Locating the biaxial strain in the (001) plane that yields a desired volume per atom for In3Sb2P (I-4m2)

We determine the biaxial strain in the (001) plane at which In3Sb2P (I-4m2) attains a volume per atom of 33.09 Å³ to within 0.02 Å³, using PBE in VASP. No setting other than 0, +0.5, +1 and +1.5 % can be sampled.

A first calculation at 0 % returns 32.92 Å³.
The value obtained so far is too low. It is known that stretching a crystal usually gives it more volume, so the search moves to +1 % and obtains 33.23 Å³.
The last two results, joined by a straight line, meet the target at roughly +0.55 %. At +0.5 %, the nearest setting, the calculation yields 33.08 Å³.
This value falls inside the tolerance, which concludes the search.

The runs, in the order carried out, are collected in the following table.

| strain (%) | volume per atom (Å³) |
|---|---|
| 0 | 32.92 |
| 1 | 33.23 |
| 0.5 | 33.08 |